## Search among crystals that contain palladium for a crystal with a prescribed maximum zone-centre phonon frequency without LO shift

The search concerned 13 crystals that contain palladium. A maximum zone-centre phonon frequency without LO shift of 304 cm⁻¹, with a tolerance of 9 cm⁻¹, was to be found, and the candidates were calculated one at a time at the PET-MAD-S 1.6 level with UPET. From earlier calculations, the following values of mean nearest-neighbour distance are available for the candidates.

| candidate | mean nearest-neighbour distance (Å) |
|---|---|
| Hf4PdPt3Ge4 (P-43m) | 2.642 |
| CuPd2Bi (P-6m2) | 2.661 |
| KLiPdBr4 (Pmmm) | 2.679 |
| Pd2BrN (P4_2) | 2.029 |
| Pd2SiSn (Pmn2_1) | 2.539 |
| AuPdSnSb (P3m1) | 2.761 |
| V3ZnCu3Pd (P4mm) | 2.585 |
| CuPdSn8 (C222) | 2.777 |
| LiGaPdCl6 (P-31c) | 2.411 |
| Ti2PdPtSi4 (Pm) | 2.464 |
| Zn2PdPt (Pmmm) | 2.647 |
| Mg2Pd (antifluorite) | 2.722 |
| AlPd3Pb2 (R-3m) | 2.749 |

Among crystals that contain palladium, a larger mean nearest-neighbour distance has mostly been found together with a lower maximum zone-centre phonon frequency without LO shift in earlier results. The choice of the next candidate is guided by this. The first candidate was Hf4PdPt3Ge4, for which a maximum zone-centre phonon frequency without LO shift of 211 cm⁻¹ was obtained. Since the last result was too low, a candidate with a smaller mean nearest-neighbour distance was taken. For Pd2SiSn (2.539 Å), 345 cm⁻¹ was obtained. A linear estimate from the last two results indicated a mean nearest-neighbour distance of about 2.571 Å. The nearest remaining candidate, V3ZnCu3Pd (2.585 Å), yielded 289 cm⁻¹. The search was ended without a match. From the results obtained so far and the rule by which the search was guided, the mean nearest-neighbour distance of the wanted crystal is expected to lie between 2.539 Å and 2.585 Å, but none of the untried candidates falls in that interval. The closest result was obtained for V3ZnCu3Pd, with 289 cm⁻¹.